Calculations with AM05 in VASP were used to find the share of Cd replaced by Mg that brings the volume per atom of ZnCdO2 (P3m1) to 13.242 Å³ within 0.100 Å³. Calculations are available only at 0, 33.3, 66.7 and 100 %.

Starting at 0 %, the calculation gives 14.038 Å³.

A value that is too high at the very end of the range leaves only the settings on one side to be tried, and the search accordingly moved to 33.3 %, where the result was 13.293 Å³.

The deviation from the target of 13.242 Å³ is within the tolerance, and the search ends after two runs.